The task is to find the pressure at which Ga2InAs3 (Imm2) has a lattice parameter b of 12.262 Å, to within 0.006 Å. Each run uses r2SCAN in the unnamed code. Runs can only be done at 0, 0.5, 1, 1.5 and 2 GPa. Nothing in between is available.

The first run, at 0 GPa, gives 12.322 Å.
The value so far is too high. Since pressure usually shortens the lattice parameters, the next run moves to 1 GPa, which gives 12.263 Å.
That is close enough to the target of 12.262 Å, so the search stops here after two runs.